Adjusting pressure to reach a target change in volume per atom in Ti2Sn (P6_3/mmc)

Goal: find the pressure at which the change in volume per atom of Ti2Sn (P6_3/mmc) equals −2.94 % to within 0.40 %. Method: PET-OMat-S calculations in UPET 0.3.1. For this question, the set of allowed settings is fixed: 2.5, 5, 7.5 and 10 GPa.

We start at 2.5 GPa. The result is −2.10 %. The result of the first run, made at the edge of the range of settings, was above the target. This leaves settings on one side only. Of these, 7.5 GPa is run next, with the result −5.79 %. The results at 2.5 GPa and 7.5 GPa enclose the target. A run at 5 GPa, between them, gives −4.03 %. Here the search stops without success. The closest result is −2.10 %, from 2.5 GPa. It is one of two neighbouring settings, 2.5 GPa and 5 GPa, whose results lie on either side of the target of −2.94 %. Neither is within the tolerance. A straight line between these two results meets the target at about 3.6 GPa.